Using PBEsol in VASP 6.6.1, I searched for the pressure at which the mean nearest-neighbour distance of MgZnO2 (C2/m) equals 2.082 Å, within a tolerance of 0.002 Å. As it stands, we can compute results at 0, 2.5, 5, 7.5 and 10 GPa and at no other settings.

The first run, at 0 GPa, gave 2.109 Å. With the result too high, I relied on the fact that pressure usually brings the atoms closer together. That points towards 5 GPa, which gave 2.091 Å. On a straight line through the two latest runs, the target falls at about 7.5 GPa. The run at 7.5 GPa, the closest available, gave 2.082 Å. The target is therefore reached at 7.5 GPa, where the value is 2.082 Å. This required three runs.